Our task is to find, among 12 crystals of space group I-4m2, a crystal whose minimum direct gap is 0.515 eV, within 0.080 eV. We use LDA in CP2K 2026.2 and calculate one candidate after another. Keep in mind that the structures were first relaxed with r2SCAN, and only then were the values calculated with another method.

For every candidate, the mean atomic mass is known in advance:

```
candidate   mean atomic mass (u)
Sc2GeTe4                      96
ZnCd2Se2S                     80
Zn5TeS4                       58
Zn5Se2S3                      58
Al2Ga3N5                      33
TiGeO4                        31
MgZn4O5                       37
Zn2CdSeS2                     64
Y2VPO8                        32
Mg5Se2S3                      38
Cd5Se2S3                      82
AlGa2In2P5                    55
```

We can use a trend seen in earlier results for crystals of space group I-4m2. Those with a higher mean atomic mass mostly have a smaller minimum direct gap, which tells us where to look. We start with Zn5TeS4. Its minimum direct gap comes out as 1.001 eV. Since the result is too high, the next candidate should have a higher mean atomic mass. We take Zn2CdSeS2 (64 u) and get 1.038 eV. Here the rule of thumb fails, since Zn2CdSeS2 gives a value further from the target. The mean atomic mass is not all that matters, so we keep searching. We are above the target, which points to a higher mean atomic mass. The next candidate is ZnCd2Se2S, with a mean atomic mass of 80 u, and it gives 0.560 eV. This crystal matches the target of 0.515 eV, so we are done after three runs.